Screening of films with (11-20) faces that contain tin for a prescribed ionisation energy

Which of 11 films with (11-20) faces that contain tin has an ionisation energy of 4.994 eV, within 0.040 eV? Candidates are calculated one after another with PBE in SIESTA 5.4.2.

Earlier calculations give the following values of band gap for the candidates.

| candidate | crystal structure | film | band gap (eV) |
|---|---|---|---|
| Si2Sn(11-20) | P3m1 | 4.1 Å, H-capped | 2.065 |
| SiSnC2(11-20) | R3m | 6.7 Å | 0.372 |
| SiSn3(11-20) | R3m | 9.0 Å, H-capped | 0.798 |
| Ge2Sn(11-20) | P-3m1 | 8.6 Å, H-capped | 0.629 |
| Ge2SnTe3(11-20) | – | 13 Å, Sn at the surface | 0.233 |
| ZrHfNi2Sn2(11-20) | R3m | 4.3 Å | 0.325 |
| SnPbTe3(11-20) | R3m | 6.5 Å | 0.382 |
| Mg2Sn2TeSeC2(11-20) | – | 8 Å, Se at the surface | 0.157 |
| ScTaPd2Sn2(11-20) | R3m | 4.5 Å | 0.240 |
| Ge4SnTe4S(11-20) | R3m | 8.4 Å | 0.806 |
| SnPbSeS(11-20) | R3m | 4.3 Å | 1.415 |

For films with (11-20) faces that contain tin, earlier calculations indicate that the ionisation energy is mostly higher where the band gap is larger. Candidates are selected with this in mind. For SnPbTe3(11-20), the first candidate, the ionisation energy comes out as 4.656 eV. Too low. A larger band gap is chosen next, that of Ge4SnTe4S(11-20) (0.806 eV), which yields 4.680 eV. Since the value is too low, SnPbSeS(11-20) is calculated next for its larger band gap of 1.415 eV. The result is 4.602 eV. SnPbSeS(11-20) does not follow the rule of thumb, as its result moved away from the target. The band gap thus does not account for everything, and the search is continued. Since the value is too low, Si2Sn(11-20) is calculated next for its larger band gap of 2.065 eV. The result is 5.015 eV. This crystal is therefore the one that was sought, and the search ends.